### Search over biaxial strain in the (0001) plane for a prescribed minimum direct gap of MgZnSeS (P3m1)

Calculations with PBE in Quantum ESPRESSO 7.5 are carried out at several settings of biaxial strain in the (0001) plane in order to determine where the minimum direct gap of MgZnSeS (P3m1) reaches 1.529 eV, within 0.007 eV. The set of admissible settings is restricted to 0, +1, +2 and +3 %.

The search begins at 0 %, where the result is 1.663 eV. At the extreme setting used first, the computed value is too high. The remaining settings lie on a single side, and +2 % is taken next. It gives 1.614 eV. The change was in the correct direction but insufficient. Continuing to +3 % gives 1.532 eV. As this lies within the tolerance, the search terminates here.